### Effect of pressure on the volume per atom of SnPbTeSe (R3m)

Calculations with PET-OMAD-S in UPET locate the pressure that brings the volume per atom of SnPbTeSe (R3m) to 29.75 Å³, within 0.08 Å³. Values exist only at 0, 1, 2 and 3 GPa, with no intermediate settings.

Initially, at 1 GPa, the value is 29.11 Å³. It is known that pressure lowers the volume per atom. As the value obtained so far is too low, 0 GPa is chosen next and yields 29.73 Å³. This meets the target within the tolerance and concludes the search.